We look for the biaxial strain in the (001) plane that brings the minimum optical phonon frequency of TiSiO4 (Cmmm) to 87.50 cm⁻¹, to within 4.00 cm⁻¹, with PET-MAD-S 1.6 calculations run in UPET 0.3.1. Calculations are limited to the settings -3, -1.5, 0, +1.5 and +3 %.

At 0 %, the first result is 107.22 cm⁻¹. The value is too high, and with only one run the direction is open, so a second run is made at −3 %. Result: 141.26 cm⁻¹. A straight line through the last two runs reaches the target near +1.7 %. The nearest available setting is +1.5 %, which gives 85.34 cm⁻¹. That meets the target 87.50 cm⁻¹ within the tolerance. Search complete after three runs.